Task: find the biaxial strain in the (0001) plane at which the volume per atom of TaWSe2S2 (P3m1) reaches 19.02 Å³, within 0.04 Å³. We answer this with PBE+D3(BJ) calculations in VASP 6.6.1. The available settings are -2.4, -1.6, -0.8 and 0 %. No other values can be used.

We start at 0 %. The result is 19.30 Å³. So far the result is too high. We use a known fact here: stretching a crystal usually gives it more volume. This points to -1.6 %, which gives 18.77 Å³. From the last two runs, a straight line points to about -0.85 %. We use -0.8 %, the nearest available setting. The result is 19.03 Å³. The result is within the tolerance. The search is done.

All runs are collected in the following table, in the order in which they were made.

```
strain (%)	volume per atom (Å³)
0	19.30
-1.6	18.77
-0.8	19.03
```